The aim is to find the pressure at which the c-axis phonon-limited resistivity at 300 K of Al3Pt2 (P-3m1) reaches 8.00 μΩ cm, within 0.10 μΩ cm. This is determined by calculations with PBEsol in the unnamed code. The set of admissible settings is restricted to 0, 5, 10 and 20 GPa.

A first calculation is carried out at 0 GPa. It gives 9.35 μΩ cm.

With the first run placed at the limit of the range and its value above the target, the choice of direction is fixed. The workflow proceeds to 5 GPa, for which the result is 8.57 μΩ cm.

A linear estimate based on the last two results places the target near 8.7 GPa. The run is made at the closest available setting, 10 GPa, and yields 7.98 μΩ cm.

As this lies within the tolerance, the search terminates here.